How I found the biaxial strain in the (100) plane for a chosen volume per atom in TiTaVSi6 (P2)

I searched for the biaxial strain in the (100) plane at which the volume per atom of TiTaVSi6 (P2) comes to 13.40 Å³, with a tolerance of 0.03 Å³, running PBEsol in GPAW. I can only run the calculations at -1, 0, +1 and +2 %, so the answer has to come from one of those settings.

First I tried 0 %. That gives 13.62 Å³.

The current value is too high. I went to -1 % because stretching a crystal usually gives it more volume, and that run returned 13.40 Å³.

That meets the target within the tolerance, after two runs.